Which of 12 crystals of three elements has a longitudinal speed of sound of 4.49 km/s, within 0.10 km/s? The longitudinal speed of sound is calculated with SevenNet-0 in SevenNet, one candidate at a time. Earlier calculations give the mean nearest-neighbour distance of each candidate, listed below.

| candidate | mean nearest-neighbour distance (Å) |
|---|---|
| CdPbSe2 (P4/mmm) | 2.998 |
| Pd3RuSi8 (Pm-3m) | 2.445 |
| HfCu2Si2 (I4/mmm) | 2.422 |
| TaSi2C3 (P3m1) | 1.932 |
| TiMoC (I-4m2) | 2.078 |
| ZrHf3N4 (Pm-3m) | 2.279 |
| Pd2SiGe (Pmn2_1) | 2.489 |
| Ti5Cr2N7 (C2/m) | 2.043 |
| ZrHf3N4 (Cmmm) | 2.261 |
| HfTa3O8 (Pmmm) | 2.038 |
| MnCdSe2 (I-42d) | 2.593 |
| ZrHf3Al12 (Amm2) | 2.824 |

Among crystals of three elements, a larger mean nearest-neighbour distance has mostly gone with a lower longitudinal speed of sound in earlier results. The choice of the next candidate relies on this, within crystals of three elements only.

A first calculation for MnCdSe2 yields 3.83 km/s. This is too low, so a crystal with a smaller mean nearest-neighbour distance is next: HfCu2Si2, with 2.422 Å. It gives 4.68 km/s. A linear estimate through the last two points gives a mean nearest-neighbour distance of about 2.460 Å, so Pd3RuSi8, at 2.445 Å, is next. It yields 5.06 km/s. With Pd3RuSi8, the result moved the wrong way despite its mean nearest-neighbour distance. Other factors play a part, and the search goes on. The next candidate, Pd2SiGe, has a larger mean nearest-neighbour distance of 2.489 Å and gives 4.44 km/s. The search stops here, since this crystal meets the target. Total: four runs.